The biaxial strain in the (110) plane is sought at which WSi2 (I4/mmm) has a mean nearest-neighbour distance of 2.6201 Å, with a tolerance of 0.0010 Å. Calculations with rev-vdW-DF2 in CP2K 2026.2 decide the question. The set of permitted settings is restricted to -0.5, 0, +0.5 and +1 %.

At 0 % the calculation yields 2.6065 Å. The setting +1 % is chosen next, since the value so far is too low and stretching a crystal usually moves its atoms apart. The calculation at +1 % gives 2.6201 Å. The deviation from 2.6201 Å is within the tolerance. The search is complete after two runs.